Which of 11 crystals that contain oxygen has an electronic permittivity of 4.9, within 0.1? The electronic permittivity is calculated with r2SCAN+D3(BJ)-ATM in the unnamed code, one candidate at a time.

Earlier calculations provide the minimum direct gap for all candidates, as shown here.

```
candidate         structure  minimum direct gap (eV)
BaZrO3     cubic perovskite                     3.97
MgGeO3                 Cmcm                     3.76
HfTiO4                I-4m2                     2.93
LiScO2             P6_3/mmc                     4.38
Hf2SiSnO8             I-4m2                     4.23
CsTaO3     cubic perovskite                     2.27
ZnAlNO               Pmc2_1                     2.93
CO2                   I-42d                     8.97
SiO2                 rutile                     6.60
K3TaO8                I-42m                     4.15
HfO2                 P2_1/c                     4.67
```

The candidates are crystals that contain oxygen. Earlier results for crystals that contain oxygen indicate that a larger minimum direct gap mostly comes with a lower electronic permittivity, and this guides which candidate is tried.

The search begins with K3TaO8, whose electronic permittivity comes out at 2.6.

Below target, so a smaller minimum direct gap is needed. CsTaO3, at 2.27 eV, gives 5.7.

This is too high, so a crystal with a larger minimum direct gap is next: BaZrO3, with 3.97 eV. It gives 4.5.

By linear estimate from the last two results, the target lies near a minimum direct gap of 3.40 eV. The closest remaining candidate, MgGeO3 at 3.76 eV, gives 3.6.

With MgGeO3, the result moved the wrong way despite its minimum direct gap. Other factors play a part, and the search goes on. The next candidate, HfTiO4, has a smaller minimum direct gap of 2.93 eV and gives 4.9.

With this result the crystal meets the target of 4.9, after five runs in all.